# Which strain along [0001] under uniaxial stress puts the minimum direct gap of SiGe (R-3m) where we want it

To find the strain along [0001] under uniaxial stress that brings the minimum direct gap of SiGe (R-3m) to 1.317 eV (within 0.006 eV), I ran a series of r2SCAN calculations with VASP. The crystal structures were relaxed beforehand with LDA, not with the method used for these values. The settings available are 0, +0.5, +1 and +1.5 %. No other values can be run.

The first run, at 0 %, gives 1.306 eV.

Since the opening run sat at an extreme of the available settings and fell short, there is only one direction left to go. The next choice is therefore +0.5 %, which gives 1.337 eV.

Neither 0 % nor +0.5 % is within the tolerance, although the target of 1.317 eV sits between their results and no setting lies between them. The closest result belongs to 0 %: 1.306 eV. A linear estimate places the target at about +0.18 %.